Among 13 crystals that contain tantalum, I looked for one with a volume per atom of 10.04 Å³ within 0.50 Å³, calculating the volume per atom with r2SCAN in VASP for one candidate at a time. The table below gives the known mean atomic mass of every candidate.

\begin{tabular}{lrr}
\hline
candidate & structure & mean atomic mass (u) \\
\hline
Ta2NbW2C5 & C2/m & 88 \\
TaNb2AlCN3 & Pmm2 & 56 \\
TaNbTe8 & P422 & 129 \\
Ta3Cu2 & P-3m1 & 134 \\
TaAl2W3Mo2 & C2 & 122 \\
Ti3TaGe2 & I4mm & 78 \\
TaWSi2C4 & P3m1 & 59 \\
Ta3SiGe4 & P-43m & 108 \\
Ta3Co2Cu & P4/mmm & 121 \\
TaSi3Ge4 & P-43m & 69 \\
TaNbCo2Ru2 & Imm2 & 99 \\
LuScTa2O8 & Cm & 59 \\
TaCu & P4/mmm & 122 \\
\hline
\end{tabular}

The choice of candidates was guided by earlier results for crystals that contain tantalum, in which a higher mean atomic mass was mostly accompanied by a larger volume per atom.

1. I began with Ta2NbW2C5 and found a volume per atom of 10.89 Å³.
2. Since the result is above the target, the next candidate was Ti3TaGe2, with a lower mean atomic mass of 78 u. This gave 16.17 Å³.
3. With Ti3TaGe2, the value went the wrong way, despite the rule of thumb. I conclude that the mean atomic mass is not all that counts, and I continued with the remaining candidates. With the result too high, I selected TaNb2AlCN3, which has a lower mean atomic mass of 56 u. It yielded 10.37 Å³.

With this result inside the tolerance, I identified this crystal as the one sought.